## Finding a target Young's modulus among crystals that contain indium

Among 12 crystals that contain indium, I searched for a Young's modulus of 77 GPa within 1 GPa, running PET-OMat-S in UPET for one candidate at a time. Known formation energies from earlier calculations, per candidate:

| candidate | formation energy (eV/atom) |
|---|---|
| In4CoCu7 (P-3m1) | 0.086 |
| Ga7InSb8 (F-43m) | −0.129 |
| AlGa2In3Sb3As3 (P31m) | −0.132 |
| GaIn2As2N (Imm2) | −0.046 |
| Al4InSb2As3 (R3m) | −0.266 |
| AlGaInP3 (Cm) | −0.420 |
| Al3In2Sb3As2 (Cm) | −0.208 |
| InNi4Ge3 (Im-3m) | −0.037 |
| In3Sb2P (Imm2) | −0.129 |
| Al3In2As5 (R3m) | −0.355 |
| Al2In4Sb3P3 (Cm) | −0.182 |
| AlIn7Sb5As3 (P3m1) | −0.138 |

For crystals that contain indium, previous results show a trend: higher formation energy, mostly lower Young's modulus. The choice of candidates follows it.

1. The calculated Young's modulus of AlGa2In3Sb3As3, the first candidate, is 54 GPa.
2. The result is too low. Al3In2As5, whose formation energy is −0.355 eV/atom and so lower, gives 82 GPa.
3. Linear estimate from the last two points: formation energy about −0.315 eV/atom. Nearest candidate left: Al4InSb2As3 at −0.266 eV/atom. Result: 77 GPa.

This crystal meets the target within the tolerance. Total: three runs.